Finding the biaxial strain in the (0001) plane at which BeO (wurtzite) reaches a target volume per atom

Which biaxial strain in the (0001) plane gives BeO (wurtzite) a volume per atom of 7.03 Å³? We accept results within 0.01 Å³. The calculations use SIESTA 5.4.2 with PBE. The choice is limited to -1, -0.5, 0, +0.5 and +1 %. A run at a setting in between is not possible.

We begin with −0.5 % and obtain 6.96 Å³. From physics we know that stretching a crystal usually gives it more volume. The current value is too low, so we move to +0.5 %. The result is 7.03 Å³. It is within the tolerance. So two runs were enough to reach the target.